We seek the share of Ga replaced by Al at which GaCuO2 (R-3m) attains a lattice parameter a of 2.9139 Å, within 0.0080 Å, using PBEsol calculations in VASP. Calculations are, however, available only at 0, 33.3, 66.7 and 100 %, so the answer must be drawn from these settings alone.

The calculation at 33.3 % returns 2.9339 Å. The value exceeds the target. Since one run alone does not reveal the direction of change, a further calculation is performed at 100 %, yielding 2.8506 Å. With the target enclosed by the runs at 33.3 % and 100 %, the calculation is repeated at 66.7 %, which gives 2.8924 Å. Thus no available setting reproduces the target of 2.9139 Å to within the tolerance. It lies between the values obtained for the adjacent settings 33.3 % and 66.7 %. The closer is 33.3 %, with 2.9339 Å, and interpolating in a straight line between the two gives about 49 %.